Calculations with B3LYP+D3(BJ) in the unnamed plane-wave code are used to determine the biaxial strain in the (100) plane at which Li2PdO2 (Immm) has a minimum direct gap of 3.927 eV, to within 0.005 eV. The geometries were taken from an earlier relaxation with PBE. No settings other than 0, +1, +2 and +3 % were considered in the runs.

We begin at 0 %, where the calculation yields 3.987 eV. Starting from an end setting, the search obtained a value above the target, so only settings on the opposite side remain under consideration. Of these, +2 % is taken next and gives 3.929 eV. With the result now inside the tolerance, the search ends. It required two runs in all.